We want the thickness of a film with (11-20) faces at which AlWN2 (P3m1) has a surface energy of 1.504 J/m², give or take 0.010 J/m². To find it we run PBE calculations with GPAW 26.7.0. Keep in mind, though, that runs are possible at 4.5, 6, 7.5 and 9 Å and nowhere in between.

First we try 7.5 Å. That gives 1.249 J/m².

The value falls short, and with only one point we don't know which way to go. A second run at 6 Å gives 1.251 J/m².

Since the last step went the right way without reaching the target, 4.5 Å is next, and it gives 1.502 J/m².

That result is within the tolerance, and the search ends.